**Density among crystals that contain palladium**

Problem: which of 12 crystals that contain palladium has a density of 7.18 g/cm³, to within 0.20 g/cm³? We calculate the density with LDA in VASP, one candidate at a time. The following table gives the known mean atomic mass of each candidate.

```
candidate    structure  mean atomic mass (u)
In3Au2Pd2Sn       Amm2                 133.7
Lu4PdGe8          Pmm2                 106.7
NiPdGe2         Pmn2_1                  77.6
CrPdSeO             Cm                  63.3
CoPd6Si         P4/mmm                  90.7
Fe4Co3Pd         Im-3m                  63.3
CoPdSi2         Pmc2_1                  55.4
FePd6Sb         P4/mmm                 102.0
ScHgPd2        Heusler                 114.6
NiPdPt2Si4          Pm                  83.5
Pd2Ge            P-62m                  95.2
InCu4Pd          F-43m                  79.2
```

Among crystals that contain palladium, a higher mean atomic mass has so far mostly gone with a higher density. This guides the choice of the next candidate.

1. The first candidate is Pd2Ge, and its density comes out as 10.97 g/cm³.
2. The value exceeds the target, so CoPdSi2, with a lower mean atomic mass of 55.4 u, comes next and gives 7.26 g/cm³.

This crystal matches the target of 7.18 g/cm³, and the search ends after two runs.